### Finding the biaxial strain in the (10-10) plane that gives AlGa2As3 (P3m1) the wanted maximum zone-centre phonon frequency without LO shift

Problem: at which biaxial strain in the (10-10) plane does the maximum zone-centre phonon frequency without LO shift of AlGa2As3 (P3m1) reach 367.7 cm⁻¹, to within 0.9 cm⁻¹? We answer this with PET-OMAD-S calculations in UPET. Keep in mind that calculations are available only at -2.4, -1.6, -0.8 and 0 %, so the answer has to be one of these settings.

The calculation at 0 % comes out at 355.6 cm⁻¹. A value that is too low at an extreme setting leaves only one direction open. Accordingly, −1.6 % was examined next, and it gave 368.1 cm⁻¹. That is close enough to the target of 367.7 cm⁻¹, and the search ends after two runs.